The goal is a volume per atom of 32.080 Å³ for Ca3SbAs (Pm-3m), with a tolerance of 0.030 Å³, and the setting we vary is the strain along [110] under uniaxial stress. Each run is a PBEsol calculation in VASP. The set of possible runs is limited to -2.4, -1.2, 0, +1.2 and +2.4 %.

At 0 %, the first calculation comes out at 31.915 Å³. The current value is too low. It is known that stretching a crystal usually gives it more volume. Following that, the next setting is +1.2 %, with a result of 32.085 Å³. This is close enough to the target of 32.080 Å³, and we can stop. For exactly 32.080 Å³, interpolation between the runs gives a setting of about +1.16 %.